At which pressure does the entropy at 298 K of LuNiSb (half-Heusler) come to 34.9 J/(K·mol of atoms), within 0.1 J/(K·mol of atoms)? This is answered by PBEsol calculations carried out in VASP 6.6.1. Results can be obtained at 0, 2, 4 and 8 GPa and at no intermediate or additional settings.

A first run is made at 0 GPa, giving 35.7 J/(K·mol of atoms). A result above the target was obtained at the very first setting, which lay at one end of the range. Only one direction was therefore left open, and 4 GPa was run next, giving 34.4 J/(K·mol of atoms).

Linear estimation from the last two runs gives about 2.5 GPa. The run is made at 2 GPa, the closest available, with the result 35.0 J/(K·mol of atoms). This result lies within the tolerance of the target value, so no further runs were made.